## The density of crystals that contain oxygen: finding a suitable crystal

Which of 14 crystals that contain oxygen has a density of 6.23 g/cm³, within 0.20 g/cm³? To answer this, we calculate the density of one candidate after another with MACE-MPA-0+D3(BJ) in MACE 0.3.16. The table below gives the mean atomic mass of every candidate, which is known beforehand.

| candidate | structure | mean atomic mass (u) |
|---|---|---|
| Ba4HfSnPb2O12 | I4/mmm | 72.65 |
| Si2GeO6 | C2 | 24.98 |
| MgGeO3 | Cmcm | 28.99 |
| SiGeO4 | Pc | 27.45 |
| Sr3SnO | Pm-3m | 79.51 |
| ZnAlInO4 | R3m | 38.74 |
| Ge2CO6 | C2 | 28.14 |
| ZrHfO4 | R-3m | 55.62 |
| YGaPbO4 | I4mm | 61.40 |
| ZnAlInO4 | Imma | 38.74 |
| GeSnO3 | R32 | 47.87 |
| Ba4ZrTiSn2O12 | I4/mmm | 55.89 |
| Sr2InSbO6 | P4/mmm | 50.78 |
| Y2TiGeO6 | R32 | 39.43 |

Among crystals that contain oxygen, a higher mean atomic mass has mostly gone together with a higher density in earlier results. We use this tendency to choose among the candidates.

1. Starting with MgGeO3, we obtain 5.23 g/cm³.
2. The result falls short of the target. We therefore turn to Y2TiGeO6, whose mean atomic mass is higher at 39.43 u, and obtain 4.67 g/cm³.
3. The result for Y2TiGeO6 does not follow the expected tendency, moving away from the target. We conclude that the mean atomic mass is not all that counts and carry on. Since the value is too low, the next candidate should have a higher mean atomic mass. We choose Ba4ZrTiSn2O12 (55.89 u), which gives 6.56 g/cm³.
4. Assuming a straight-line relation between the last two results, we arrive at a mean atomic mass of about 53.02 u. Taking Sr2InSbO6, at 50.78 u the nearest remaining, we find 6.06 g/cm³.

The result matches the target of 6.23 g/cm³ within the tolerance, so this is the crystal we were looking for.